This section searches 13 crystals that contain aluminium for a density of 3.88 g/cm³, with a tolerance of 0.20 g/cm³. Each candidate is calculated in turn with PET-OMat-S using UPET. The candidates and their known mean atomic mass are listed in the table below.

```
candidate,mean atomic mass (u)
AlMoC2 (P-6m2),36.7
Ta3AlCo8 (R3m),86.8
AlCo4CuSe8 (F-43m),68.4
AlIn3N4 (P-43m),53.4
Al7GaN8 (P4/mmm),23.2
Al5B2N7 (R3m),18.2
Al2GaTlSb4 (P-4m2),101.9
Al2Ni5Pt (I4/mmm),67.8
Al2B3P5 (R3m),24.1
TiAl3Co4 (Im-3m),45.6
Al2Ga3P5 (Imm2),41.8
Al2RhMo (P4/mmm),63.2
Al3Cu2 (P-3m1),41.6
```

The choice of candidates is guided by earlier results for crystals that contain aluminium, in which a higher mean atomic mass mostly coincides with a higher density. First, AlIn3N4 is calculated, giving a density of 6.10 g/cm³. Because the result is too high, AlMoC2 is calculated next. Its mean atomic mass of 36.7 u is lower, and it yields 5.24 g/cm³. The result lies above the target. The search therefore moves to Al7GaN8, whose mean atomic mass is lower at 23.2 u, and obtains 4.48 g/cm³. To bring the value down, the next candidate is Al5B2N7, with a lower mean atomic mass of 18.2 u. Its result is 3.23 g/cm³. No untried candidate has a mean atomic mass between 18.2 u and 23.2 u, which is the range that the guiding rule and the results so far indicate for the wanted crystal. The search therefore stops at this point. Its closest result was the value of 4.48 g/cm³ for Al7GaN8.